The task is to find a crystal with a Debye temperature of 244.8 K, within 10.0 K, among 8 crystals of space group Im-3m. Calculations run one by one with MACE-MPA-0 in MACE. Table of mean nearest-neighbour distances, one per candidate, from earlier calculations:

| candidate | mean nearest-neighbour distance (Å) |
|---|---|
| AgSe3 | 2.80 |
| Cs4SnPb3Br12 | 3.23 |
| Ti4Al6Co7 | 2.48 |
| Ca3Cu8 | 2.63 |
| ZnNi12Ge3 | 2.52 |
| TiAl3Ru4 | 2.63 |
| Nb3W5 | 2.79 |
| Ti12AlIn3N4 | 2.27 |

Guide for this search: among crystals of space group Im-3m, those with a larger mean nearest-neighbour distance mostly have a lower Debye temperature. This comes from earlier results. First: Ca3Cu8. Result: 304.5 K. The result is above the target. Nb3W5 has a larger mean nearest-neighbour distance (2.79 Å) and is tried next. It gives 354.4 K. Nb3W5 went the wrong way. So the mean nearest-neighbour distance alone does not decide the result. The search continues. Since the result was above the target, we moved to a larger mean nearest-neighbour distance and took Cs4SnPb3Br12 (3.23 Å), which gave 131.1 K. The value is too low, so the search moves to a smaller mean nearest-neighbour distance. AgSe3 has 2.80 Å, and its result is 242.0 K. This is the crystal that was looked for. The search ends here.